To see at which biaxial strain in the (10-10) plane Co4AgRh (P-6) attains a density of 9.02 g/cm³, within 0.03 g/cm³, we run a sequence of calculations with RPBE in SIESTA. It is worth stating the constraint explicitly: the only settings available for runs are 0, +1.5, +3 and +4.5 %.

The first run, at 0 %, gives 9.36 g/cm³.

The value so far is too high. Since stretching a crystal usually lowers its density, the next setting should lie on the side this indicates, and so we take +3 %, which gives 9.04 g/cm³. This meets the target: at +3 % the value is 9.04 g/cm³, after two runs in all.